Among 10 films with (100) faces that contain tin, we look for one with a surface energy of 0.44 J/m², within 0.04 J/m². We calculate candidates one by one with PBE in the unnamed code.

The next table collects the mean nearest-neighbour distance for each candidate, as found in earlier calculations.

| candidate | crystal structure | film | mean nearest-neighbour distance (Å) |
|---|---|---|---|
| Au9HgSn2(100) | C2 | 8.7 Å | 2.80 |
| SnPb4S5(100) | I4/mmm | 8.5 Å | 2.74 |
| BeCdSn2P4(100) | I-4 | 5.7 Å | 2.31 |
| Sn4PbTe4Se(100) | I4mm | 9.0 Å | 2.97 |
| CuAuSn4Bi4(100) | C2 | 9.9 Å | 2.75 |
| Sr2TiSnO6(100) | I4/m | 5.6 Å | 2.02 |
| ZnNiSn8(100) | C222 | 9.7 Å | 2.67 |
| Si2Ge3Sn6Pb(100) | C2 | 19.9 Å | 2.68 |
| Ti2NiSn(100) | Ama2 | 6.8 Å | 2.60 |
| NiRuSiSn(100) | Pmn2_1 | 7.4 Å | 2.35 |

Earlier results on films with (100) faces that contain tin point to a trend: where the mean nearest-neighbour distance is larger, the surface energy is mostly lower. This trend guides the choice.

1. We begin the search with Si2Ge3Sn6Pb(100) and obtain 0.71 J/m².
2. Since the value lies above the target, we move to a larger mean nearest-neighbour distance and take Au9HgSn2(100), at 2.80 Å. It yields 0.42 J/m².

This is the crystal we are looking for, so the search stops here.